### Screening crystals of two elements for a target density

The target is a density of 10.12 g/cm³, within 0.30 g/cm³. There are 10 crystals of two elements to choose from. Each is calculated in turn with r2SCAN in VASP. For each candidate, the known mean atomic mass is shown in the table.

```
candidate     structure  mean atomic mass (u)
BiTe          rock salt                   168
NbIr               Pmma                   143
Nb2Mo3             C2/m                    95
Ag4Mo              I4/m                   105
Be2Pd3           I4/mmm                    67
Bi2Se             P-3m1                   166
Ta5W3              Cmm2                   182
AgPt            WC type                   151
Rb2Se      antifluorite                    83
V3Ge              Pm-3n                    56
```

Among crystals of two elements, a higher mean atomic mass mostly goes with a higher density. This follows from earlier results and guides the search.

First, V3Ge is calculated. The result is 7.03 g/cm³. The result is below the target. The next choice is Rb2Se, with a higher mean atomic mass of 83 u. It gives 3.18 g/cm³. The result for Rb2Se went the wrong way. The mean atomic mass is clearly not the only factor. The search goes on. Since the value is too low, we move to a higher mean atomic mass. The candidate is AgPt (151 u), which gives 15.62 g/cm³. This is too high, so the next candidate has a lower mean atomic mass: Nb2Mo3, with 95 u. It gives 9.54 g/cm³. By a linear estimate, the target needs a mean atomic mass of about 100 u. Among the remaining crystals, Ag4Mo is closest at 105 u. Its result is 10.04 g/cm³. This is the crystal we were looking for. No more candidates are needed.